We look for a crystal with a change in volume per atom of 2.334 %, within 0.060 %, among 12 platinum-doped crystals that contain cobalt. Candidates are calculated one at a time with MACE-MPA-0, using MACE 0.3.16.

For each candidate, the distance to the site's neighbours has been calculated before. These values are collected in the table below.

```
candidate	crystal structure	defect	mean distance to neighbours (Å)
CoNiSi4	P4/mmm	Pt-doped, cell of 24 atoms	2.48
Co2Mo	cubic Laves	Pt-doped, cell of 24 atoms	2.45
MgCo2	P6_3/mmc	Pt-doped, cell of 36 atoms	2.56
Al10CoMo	R-3	Pt-doped, cell of 48 atoms	2.79
HfCo2	cubic Laves	Pt-doped, cell of 24 atoms	2.55
Mn2Co21B6	Fm-3m	Pt-doped, cell of 29 atoms	2.55
V3Co	Pm-3n	Pt-doped, cell of 32 atoms	2.63
Co	hcp	Pt-doped, cell of 36 atoms	2.55
Al6CoCu2Ag	P3m1	Pt-doped, cell of 30 atoms	2.69
Ti2NbAlCo8	Pmm2	Pt-doped, cell of 24 atoms	2.52
CoNi3Si8	Pmmm	Pt-doped, cell of 24 atoms	2.49
Co3NiSi4	R3	Pt-doped, cell of 32 atoms	2.61
```

The selection is guided by a trend seen in earlier results for platinum-doped crystals that contain cobalt: a larger distance to the site's neighbours mostly comes with a smaller change in volume per atom.

A first calculation for Pt-doped Mn2Co21B6 gives a change in volume per atom of 2.249 %.

This is too low, so the next candidate has a smaller distance to the site's neighbours: Pt-doped Ti2NbAlCo8, whose distance to the site's neighbours is 2.52 Å. It gives 2.301 %.

That value is close enough to 2.334 %, so this crystal is the one sought, found after two runs.